**The biaxial strain in the (111) plane at which KTaO3 (cubic perovskite) attains a chosen volume per atom**

The aim here is to find the biaxial strain in the (111) plane at which KTaO3 (cubic perovskite) has a volume per atom of 12.949 Å³ to within 0.020 Å³. We address this with PBE in CP2K 2026.2. Runs are available at 0, +0.8, +1.6 and +2.4 % and at no other settings.

Our first calculation was done at 0 %. It yields 12.829 Å³. The value so far is too low. Since stretching a crystal usually gives it more volume, the next run moved to +1.6 %, which gave 13.094 Å³. The linear estimate based on the last two runs is about +0.72 %. Running at +0.8 %, the nearest setting on offer, gives 12.961 Å³. The result falls within the tolerance, so this setting is the one we keep.